### A crystal with a chosen work function among films with (110) faces that contain silver

The question is which of 13 films with (110) faces that contain silver reaches a work function of 3.771 eV, within 0.040 eV. Each candidate is calculated in turn, with PBEsol in VASP 6.6.1.

For each candidate, earlier calculations provide the mean nearest-neighbour distance. These values are listed below.

| candidate | crystal structure | film | mean nearest-neighbour distance (Å) |
|---|---|---|---|
| LaMg2Ag4Pb(110) | – | 10 Å, Pb at the surface | 2.956 |
| ScAg(110) | – | 10 Å, Sc at the surface | 2.829 |
| TiAg2Au(110) | P4/mmm | 4.8 Å | 2.780 |
| Ti4CuAg(110) | P4/mmm | 4.1 Å | 2.567 |
| CoAg2Sn(110) | F-43m | 4.5 Å | 2.620 |
| LiAg2Sn(110) | Heusler | 4.6 Å | 2.771 |
| AlCu2Ag2(110) | I4mm | 6.3 Å | 2.530 |
| AgW4(110) | I4/mmm | 4.6 Å | 2.520 |
| Zn2AgAu(110) | Heusler | 8.8 Å | 2.661 |
| AgW2(110) | – | 13 Å, Ag at the surface | 2.708 |
| Mg2ScAg3(110) | – | 7 Å, Mg at the surface | 2.819 |
| TiAg(110) | P4/nmm | 8.1 Å | 2.769 |
| Co2Ag(110) | I4/mmm | 5.7 Å | 2.409 |

Earlier data on films with (110) faces that contain silver: mean nearest-neighbour distance and work function mostly move in opposite directions. So a larger mean nearest-neighbour distance points to a smaller work function. This guides the selection.

1. Ti4CuAg(110) is calculated first. The work function is 3.944 eV.
2. The last result is too high, so the search moves to a larger mean nearest-neighbour distance. CoAg2Sn(110) (2.620 Å) gives 4.374 eV.
3. This step went away from the target, although the rule of thumb said otherwise. So the mean nearest-neighbour distance does not explain everything. CoAg2Sn(110) is set aside, and the search continues. Since the value is too high, we look for a larger mean nearest-neighbour distance. ScAg(110) has 2.829 Å. It gives 3.647 eV.
4. A straight line through the last two results puts the target at a mean nearest-neighbour distance of about 2.793 Å. Of the candidates left, TiAg2Au(110) comes nearest with 2.780 Å, and it gives 4.324 eV.
5. A linear estimate places the target near a mean nearest-neighbour distance of 2.820 Å. The next candidate is Mg2ScAg3(110) (2.819 Å), the closest of those remaining, with a result of 3.769 eV.

The result is within the tolerance. This crystal is the answer. The search took five runs.